Task: which of 9 crystals of space group Cmmm has a maximum zone-centre phonon frequency without LO shift of 236 cm⁻¹, within 20 cm⁻¹? We calculate the maximum zone-centre phonon frequency without LO shift with MACE-MPA-0 in MACE 0.3.16, one candidate at a time. Here is the volume per atom for each candidate, taken from earlier calculations.

```
candidate,volume per atom (Å³)
Ti3PbO8,11.6
Zr2TiSiO8,11.2
TiSi,14.4
NaLiTa2Se6,24.0
FeNi2Sn3,17.5
Ba3Ti2SnO9,13.6
SrLiNb2O6,12.8
Mg3CoF8,11.6
Zr2TiPb3O9,14.2
```

For crystals of space group Cmmm, earlier results show that a larger volume per atom mostly goes with a lower maximum zone-centre phonon frequency without LO shift. We use this to pick the next candidate.

For Mg3CoF8, the first candidate, the maximum zone-centre phonon frequency without LO shift is 486 cm⁻¹.

The value is above the target. So the next crystal should have a larger volume per atom. FeNi2Sn3 has 17.5 Å³, and it gives 241 cm⁻¹.

This value is close enough to 236 cm⁻¹. We have found our crystal.